We set out to find which of 10 crystals that contain gallium has a formation energy of -1.4691 eV/atom, within 0.0700 eV/atom, calculating the formation energy with PBE in CP2K 2026.2 for one candidate at a time.

For each candidate we already had the mean atomic mass, as shown in the following table.

```
candidate,structure,mean atomic mass (u)
Sc8GaInN10,P-1,34.21
GaIn2Sb3,P3m1,110.77
Sc2Ta2GaAs,F222,99.41
AlGa3AsP3,Amm2,50.50
VGaO4,P-42_1m,30.78
Mn3GaN,Pm-3m,49.71
GaSb2As2P,I-4m2,82.34
LuGaO3,R32,58.54
GaIn2Sb2As,P3m1,102.97
Al2Ga3As3N2,Imm2,51.59
```

For crystals that contain gallium, previous results indicate that the formation energy tends to be higher where the mean atomic mass is higher, and the choice of the next candidate followed this trend.

The search opened with VGaO4, which gave -1.9618 eV/atom. This is too low, so we turned next to a crystal with a higher mean atomic mass, namely AlGa3AsP3, whose mean atomic mass is 50.50 u. It gave -0.4653 eV/atom. Following a straight line through the previous two results, we looked for a mean atomic mass near 37.27 u. The best match left was Sc8GaInN10, with 34.21 u, and it gave -1.4796 eV/atom. This is the crystal that was sought, so the search ended here after three runs.